The question for Al2In5N7 (C2) is which biaxial strain in the (001) plane gives a band gap of 0.625 eV within 0.003 eV. Runs with rev-vdW-DF2 in CP2K settle it. Structures used here come from earlier relaxations with PBEsol. The available runs cover -1.6, -0.8, 0, +0.8 and +1.6 % and no other settings.

Starting from +1.6 %, the calculation returns 0.456 eV.

Run one was made at the edge of the available settings. Its value was too low, which leaves settings on one side only. Setting +0.8 % comes next and gives 0.523 eV.

The value moved toward the target without reaching it. At 0 %, further on, the result is 0.588 eV.

A linear estimate from the last two runs puts the target near −0.46 %. We run at −0.8 %, the closest available setting, and obtain 0.616 eV.

Going further in the same direction, the run at −1.6 % gives 0.623 eV.

That meets the target of 0.625 eV within the tolerance. The search ends after five runs.